Which of 14 films that contain iron has a surface energy of 3.918 J/m², within a tolerance of 0.060 J/m²? To answer this, the surface energy of individual candidates is calculated in turn with PBEsol in GPAW 26.7.0. For each candidate, the mean nearest-neighbour distance has been determined in previous calculations, as summarised in the table below.

| candidate | crystal structure | film | mean nearest-neighbour distance (Å) |
|---|---|---|---|
| FeB4(010) | Pnnm | 7.9 Å | 1.7409 |
| Fe2MoB4(001) | Immm | 6.3 Å | 1.9418 |
| FeCo2Ge(110) | Heusler | 4.0 Å | 2.3670 |
| BaFe2As2(101) | I4/mmm | 7.5 Å | 2.5074 |
| FeCo(10-10) | R-3m | 5.0 Å | 2.4053 |
| GaFe3(110) | Fm-3m | 8.0 Å | 2.4296 |
| Fe2CoNi(110) | P4/mmm | 6.1 Å | 2.3862 |
| Ga3Fe(001) | P4_2/mnm | 16.2 Å | 2.3739 |
| FeNi(110) | P4/mmm | 5.2 Å | 2.4481 |
| FeCoPd(110) | I4mm | 7.8 Å | 2.4057 |
| MnAl2Fe(110) | P4/mmm | 8.1 Å | 2.4925 |
| AlFe2B2(100) | Cmmm | 8.7 Å | 1.9762 |
| Fe3Ge(111) | Cu3Au type | 8.3 Å | 2.4968 |
| MnFeNiPd(110) | Pmm2 | 6.4 Å | 2.4786 |

As earlier results for films that contain iron show, those with a larger mean nearest-neighbour distance mostly have a lower surface energy, and this relationship informs the order in which candidates are examined.

As the first candidate, FeCo(10-10) is calculated, yielding a surface energy of 2.845 J/m². Since the result falls short of the target, the next candidate is chosen with a smaller mean nearest-neighbour distance. This is AlFe2B2(100), with a mean nearest-neighbour distance of 1.9762 Å, and its calculation yields 3.279 J/m². The result is below the target, which points to a crystal with a smaller mean nearest-neighbour distance. For FeB4(010), with a mean nearest-neighbour distance of 1.7409 Å, the value obtained is 3.904 J/m². As this value is within the tolerance of the target, the search is concluded, and this crystal is the one sought.